Using AM05 in VASP, we calculated the effective hole mass of one candidate at a time, looking among 8 crystals that contain scandium for a value of 0.6 mₑ within 0.1 mₑ. The calculations started from structures that had been relaxed with r2SCAN.

The table below lists the band gap of each candidate, taken from earlier calculations.

```
candidate           band gap (eV)
ScTaO4 (P2_1/c)              2.62
YSc4GaN6 (Cm)                0.36
YSc4InN6 (Cm)                0.50
ScAlCdTe2S2 (C2)             1.66
La2ScAlSe6 (Fm-3m)           0.81
ScAlO3 (R3c)                 4.68
LiScAg2Cl6 (Fm-3m)           1.59
YScIn2N4 (R-3m)              1.86
```

Among crystals that contain scandium, earlier results showed that the effective hole mass was mostly larger where the band gap was larger. The search followed this trend.

We began with ScAlO3 and obtained 1.1 mₑ. The last value exceeded the target, so ScTaO4, with its smaller band gap of 2.62 eV, was calculated next, giving 2.7 mₑ. The calculation for ScTaO4 moved the result away from the target. The rule of thumb had not held here, so band gap could not be the whole story, and we went on. Since the last result was too high, a candidate with a smaller band gap was taken. For YSc4GaN6 (0.36 eV), 0.6 mₑ was obtained. This crystal met the target within the tolerance, and the search ended after three runs.